Our target is a volume per atom of 20.258 Å³ for HfS2 (CdI2 type), within 0.060 Å³. We vary the biaxial strain in the (0001) plane and calculate each setting with PBE+D3(BJ) in VASP 6.6.1. We treat the settings as a discrete list: -3.6, -2.4, -1.2 and 0 %. A run at any value outside this list is not possible.

A first calculation at 0 % gives 21.511 Å³. So far the result is too high. We know that stretching a crystal usually gives it more volume. This points us to -1.2 %, and the run there gives 21.087 Å³. The last two runs, joined by a straight line, put the target at about -3.5 %. We take -3.6 % as the nearest setting and find 20.227 Å³. With this value inside the tolerance, the search is complete after three runs.